# CdGeP2 (I-42d): adjusting share of P replaced by As to reach a set maximum zone-centre vibration frequency

Task: find the share of P replaced by As at which the maximum zone-centre vibration frequency of CdGeP2 (I-42d) reaches 381.2 cm⁻¹, within 3.0 cm⁻¹. Calculations with r2SCAN in the unnamed plane-wave code answer this. The available settings are 0, 25, 50, 75 and 100 %, and nothing in between can be run.

Starting at 25 % yields 374.3 cm⁻¹. That is too low. One run cannot show which way to go, so a second one follows at 0 %. It gives 382.5 cm⁻¹. Close enough to 381.2 cm⁻¹. The search stops after two runs. Interpolation between the runs puts exactly 381.2 cm⁻¹ at roughly 4.0 %.